For Si3Ge3Sn2 (P3m1), we look for the pressure that gives a mean nearest-neighbour distance of 2.463 Å within 0.003 Å, using GFN1-xTB calculations in tblite. We restrict the calculations to the settings 0, 2, 4 and 8 GPa, since the setup admits no others.

The first run, at 0 GPa, gives 2.502 Å. The current value is too high. Since pressure usually brings the atoms closer together, the search moves to 4 GPa, which gives 2.463 Å. With this result inside the tolerance around the target of 2.463 Å, the search concludes after two runs.